This section seeks the pressure at which GeSiC2 (P3m1) attains a lattice parameter c of 20.4975 Å, to within 0.0100 Å, using HSE06 as implemented in VASP. Calculations are available only at 0, 2, 4 and 8 GPa, so the answer can be given only in terms of these settings.

The search begins at 0 GPa, where the calculation yields 20.6171 Å.

It is established that pressure usually shortens the lattice parameters. As the value found up to this point is too high, the search continued at 4 GPa, where the calculation gave 20.4939 Å.

The result is thus within the tolerance, which concludes the search after two runs.